The goal is a band gap of 3.58 eV for AlInO3 (R32), within 0.08 eV, by adjusting the share of In replaced by Y. The runs below were done with PBEsol in VASP 6.6.1. Only the following settings can be run: 0, 25, 50, 75 and 100 %.

At 100 % the result is 4.13 eV. The first run used a setting at one end of the range, and its value came out too high. That leaves only the settings on one side, so the next run uses 75 %. It gives 3.57 eV. This result is close enough to 3.58 eV, and the search ends after two runs.